Finding the isotropic strain that gives Nb (bcc) a chosen shortest interatomic distance

At what isotropic strain does the shortest interatomic distance of Nb (bcc) come to 2.913 Å, within 0.006 Å? Calculations with PBE in the unnamed code answer this. The available settings are limited to -3, -2, -1.5, -1, -0.5, 0, +0.5, +1, +1.5 and +2 %.

The first run, at 0 %, gives 2.868 Å.

Our current value is too low, and stretching the lattice lengthens the bonds. The search therefore moves to +1.5 %, which gives 2.911 Å. This is close enough to the target, and no further runs are needed.